Using PBE in GPAW, we search 13 crystals that contain silicon for one with an effective hole mass of 0.55 mₑ, allowing a deviation of 0.09 mₑ. Candidates are calculated one at a time. Note the two steps: the structures were relaxed with PBEsol, and the properties were calculated afterwards with a different method.

The table below collects the band gap of the candidates, taken from earlier calculations.

```
candidate,structure,band gap (eV)
HfSi2SnO8,I-4m2,3.0
SiC,zinc blende,1.4
ZrHfSi2O8,I-4,4.4
ZnSiAs2,I-42d,1.2
SiSnS4,I-4,2.2
SiCO4,P2_1,6.4
Si2GeSnO8,Pm,2.4
Si11Ge,P3m1,0.4
ZnSiP2,I-42d,1.3
Si4SnC5,P3m1,0.6
ZnAl2SiN4,Pm,2.5
HfSi2GeO8,Pm,2.0
ZrSiO4,I4_1/amd,4.7
```

Among crystals that contain silicon, earlier results suggest that the effective hole mass is mostly larger when the band gap is larger. The search makes use of this trend.

For ZrHfSi2O8, the first candidate, the calculated effective hole mass is 1.48 mₑ. The value lies above the target. We therefore choose a crystal with a smaller band gap, namely ZnAl2SiN4 (2.5 eV), which gives 0.96 mₑ. The linear estimate from the last two results is a band gap of about 1.0 eV. The closest remaining candidate is ZnSiAs2, with 1.2 eV, and it yields 0.15 mₑ. Drawing a straight line through the previous two points, the target should be near a band gap of 1.8 eV. The nearest remaining candidate is HfSi2GeO8, at 2.0 eV, which gives 1.66 mₑ. From a linear estimate, a band gap of about 1.4 eV should hit the target. Of the remaining crystals, SiC is closest at 1.4 eV, and its result is 0.51 mₑ. That is close enough to 0.55 mₑ, and the search among the crystals is complete.